## In search of the right biaxial strain in the (0001) plane: the volume per atom of LuFeNiO4 (R3m)

Calculations with PET-OMat-S, performed in UPET, are used to locate the biaxial strain in the (0001) plane at which LuFeNiO4 (R3m) has a volume per atom of 12.307 Å³, within 0.020 Å³. Calculations are available only at the following settings: -3, -2, -1 and 0 %.

A first calculation at -3 % yields 11.951 Å³. It is well established that stretching a crystal usually gives it more volume. As the current result was too low, the setting -2 % was the sensible next choice, and it returned 12.062 Å³. Drawing a straight line through the last two points places the target near +0.2 %. The run is made at 0 %, the nearest possible setting, and returns 12.304 Å³. This meets the target within the tolerance, and three runs were needed in all.